This section searches 8 crystals that contain barium for one with a basal-plane lattice thermal conductivity at 300 K of 3.0 W/(m K) within 0.2 W/(m K). Each candidate's basal-plane lattice thermal conductivity at 300 K is calculated in turn with PET-MAD-S 1.6, using UPET. The candidates and their transverse speed of sound, as obtained in earlier calculations, are tabulated below.

| candidate | transverse speed of sound (km/s) |
|---|---|
| Ba3ZrSn2O9 (P-3m1) | 3.877 |
| Ba3TiSn2O9 (P-3m1) | 3.966 |
| Ba3SeS2 (P-3m1) | 2.426 |
| BaCd2As2 (P-3m1) | 2.116 |
| Ba3HfSn2O9 (P-3m1) | 3.711 |
| BaCa2Sb2 (P-3m1) | 2.205 |
| Ba2AuClO2 (R-3m) | 1.523 |
| BaLiBi (P-6m2) | 1.833 |

Previous results show a tendency, within crystals that contain barium, for a higher transverse speed of sound to go with a higher basal-plane lattice thermal conductivity at 300 K. This informs the order in which candidates are examined.

First to be calculated is BaCd2As2, with a basal-plane lattice thermal conductivity at 300 K of 3.4 W/(m K).

The result lies above the target. The next choice, BaLiBi, has a lower transverse speed of sound of 1.833 km/s and gives 4.1 W/(m K).

The rule of thumb fails for BaLiBi, whose result lies further from the target, so the transverse speed of sound cannot be all that matters. The search continues from here. With the value above the target, a candidate with a lower transverse speed of sound is needed, and Ba2AuClO2 (1.523 km/s) gives 3.0 W/(m K).

That matches the target of 3.0 W/(m K) to within tolerance, so this crystal is the one sought, found after three runs.